The aim was to find the biaxial strain in its plane at which GeSn3Se7S (single layer) has a film height of 3.28 Å, to within 0.01 Å, using PBEsol calculations in VASP. Calculations are available only at -1, 0, +1 and +2 %, so the answer is limited to these settings.

At 0 %, the starting point, the result is 3.30 Å. As the result is too high and the direction is not yet known, a second run at +2 % followed, giving 3.25 Å. By a linear estimate from the last two results the target lies near +0.8 %, so the next run was at +1 %, the closest available, giving 3.28 Å. This lies within the tolerance around the target of 3.28 Å, so the search ends after three runs.